Searching films with (110) faces that contain tellurium for a wanted ionisation energy

The task is to find, among 10 films with (110) faces that contain tellurium, a crystal with an ionisation energy of 5.22 eV within 0.04 eV. We calculate one candidate after another with PBE, using the unnamed plane-wave code.

Earlier calculations give the band gap of each candidate, as listed below.

```
candidate        crystal structure                    film  band gap (eV)
ZnTe(110)              zinc blende                  10.9 Å           1.61
SnPb3Te3Se(110)             P4/mmm                  12.9 Å           0.61
Sn4PbTe4Se(110)               I4mm                   9.6 Å           0.52
Pb6Te2SeS3(110)               P2/m                   7.6 Å           0.76
Cd2TeSe(110)                     –  9 Å, Te at the surface           1.22
ZrGeTe4(110)                Cmc2_1                   3.9 Å           1.20
ReMoTe2S2(110)                Imm2                  10.2 Å           0.20
CdTe(110)              zinc blende                  11.7 Å           1.25
Ga2Ag2TeS3(110)                  –  8 Å, Te at the surface           1.67
Sb4Te3Se3(110)                C2/m                  14.0 Å           0.62
```

Earlier results show a trend for films with (110) faces that contain tellurium. When their band gap is larger, their ionisation energy is mostly higher as well, so I let this guide the choice. For the first candidate, Pb6Te2SeS3(110), we obtain 4.89 eV. This is below the target, so we pick a crystal with a larger band gap next: ZrGeTe4(110), with a band gap of 1.20 eV. It gives 5.03 eV. With the result below the target, we turn to a larger band gap. The candidate CdTe(110) has a band gap of 1.25 eV and gives 5.28 eV. This is above the target, so we pick a crystal with a smaller band gap next: Cd2TeSe(110), with a band gap of 1.22 eV. It gives 5.24 eV. The search stops here, after four runs, because this crystal meets the target closely enough.